# Which of the point defects in crystals that contain sulfur has the wanted maximum gap near the Fermi level?

Among 13 point defects in crystals that contain sulfur, we look for one with a maximum gap near the Fermi level of 0.56 eV, within 0.06 eV. The maximum gap near the Fermi level is calculated with PBE using GPAW, for one candidate after another.

The table below lists the distance to the site's neighbours of each candidate, taken from earlier calculations.

| candidate | crystal structure | defect | mean distance to neighbours (Å) |
|---|---|---|---|
| Ba3SrS4 | Pm-3m | Rb-doped, cell of 32 atoms | 3.41 |
| MoSeS | – | 8.33% Cl, sheet | 2.50 |
| WSBr | F-43m | Nb-doped, cell of 24 atoms | 2.40 |
| Zn2TeS | R3m | P-doped, cell of 28 atoms | 2.34 |
| AlGaS3 | C2/m | 25% Ge | 2.40 |
| InS | – | 5.56% Sb, sheet | 2.77 |
| MoTeS | – | Se-doped, sheet, cell of 36 atoms | 2.57 |
| Sr2SeS | P4/mmm | Sb-doped, cell of 32 atoms | 3.20 |
| MnGa2S4 | I-4 | 10% Zn | 2.35 |
| ZnCd2SeS2 | Imm2 | 25% In | 2.63 |
| Li4SeS | R-3m | 25% As | 2.61 |
| Zn4Te3S | P-43m | 25% Cu | 2.53 |
| MgZn2SeS2 | P3m1 | I-doped, +1.5% biaxial strain in the (0001) plane, cell of 24 atoms | 2.85 |

In earlier results for point defects in crystals that contain sulfur, the distance to the site's neighbours and the maximum gap near the Fermi level have mostly risen together, so that a larger distance to the site's neighbours usually means a larger maximum gap near the Fermi level. We follow this pattern when choosing the next candidate.

First we calculate I-doped MgZn2SeS2 and obtain 1.56 eV.

This is above the target. A smaller distance to the site's neighbours should help. P-doped Zn2TeS has a distance to the site's neighbours of 2.34 Å, and its result is 0.56 eV.

That is close enough to 0.56 eV, and the search ends with this crystal.